# Search for a target melting point among crystals that contain indium

This section looks for a melting point of 893.18 K, to within 20.00 K, among 9 crystals that contain indium. The melting point of each candidate is computed separately with r2SCAN in VASP. Melting was simulated with a machine-learned potential, and the result corrected to r2SCAN. Earlier calculations give the Debye temperature for every candidate, as shown in the following table.

| candidate | structure | elastic Debye temperature (K) |
|---|---|---|
| InPd | CsCl type | 231.84 |
| InTlTe2 | I4/mcm | 139.47 |
| AgInTe2 | I-42d | 161.93 |
| InP | zinc blende | 305.77 |
| InPt3 | Cu3Au type | 264.06 |
| InAs | zinc blende | 247.85 |
| InSb | zinc blende | 203.57 |
| InAgS2 | I-42d | 203.34 |
| InAgSe2 | I-42d | 171.92 |

The choice is guided by earlier results for crystals that contain indium, in which a higher Debye temperature mostly coincides with a higher melting point.

A first calculation for InAgSe2 gives 1021.66 K.

The value is too high, so we turn to InTlTe2, whose Debye temperature is lower at 139.47 K. Its result is 898.46 K.

This crystal meets the target of 893.18 K within the tolerance, and the search stops.